I looked for the pressure at which Mn2AsBr (P3m1) has a maximum atomic spin moment of 3.873 μB, allowing 0.010 μB either way, using r2SCAN+rVV10 in VASP. The crystal structures had been relaxed beforehand with rVV10. As it stands, we can compute results at 0, 1, 2, 3 and 4 GPa and at no other settings.

At 0 GPa, the first calculation gave 4.065 μB. With the extreme setting of the first run giving too high a result, every remaining candidate lay on a single side of it. Of these, 1 GPa was tried next, and the calculation returned 4.010 μB.

The value moved toward the target without reaching it. Continuing in the same direction, the run at 3 GPa gave 3.874 μB. As this is within the tolerance, no further runs were needed. The search took three runs in total.